Calculations with PBE in VASP, one candidate at a time, are used to find which of 13 crystals that contain sulfur has a minimum direct gap of 0.648 eV, within 0.070 eV.

For each candidate, the formation energy is available from earlier calculations, as listed here.

| candidate | structure | formation energy (eV/atom) |
|---|---|---|
| TiP2S6 | Fdd2 | −0.601 |
| Pb2SeS | P2_1/m | −0.553 |
| ZnBeS2 | P3m1 | −0.870 |
| TaPb2AsS6 | C2/m | −0.438 |
| MgCd2Se2S | P-3m1 | −0.723 |
| Ca4CSI2 | C2/m | −1.184 |
| CaSiGe2S5 | Cm | −0.605 |
| Y4S5O | Cm | −2.286 |
| Mg2PbSeS2 | P3m1 | −0.973 |
| Zn6Te4SeS | C222 | −0.528 |
| HfSnS4 | Pc | −0.787 |
| Mo2TeSO12 | I4mm | −1.204 |
| Zn5HgSe3S3 | P3m1 | −0.623 |

Earlier calculations on crystals that contain sulfur show that the minimum direct gap mostly decreases as the formation energy increases. This rule, which we apply only to crystals that contain sulfur, guides the choice. We start with Mg2PbSeS2. The calculation gives 1.719 eV. The result is above the target. The next candidate should have a higher formation energy, so we take TaPb2AsS6 (−0.438 eV/atom) and obtain 0.645 eV. This crystal meets the requirement, and we stop here after two runs.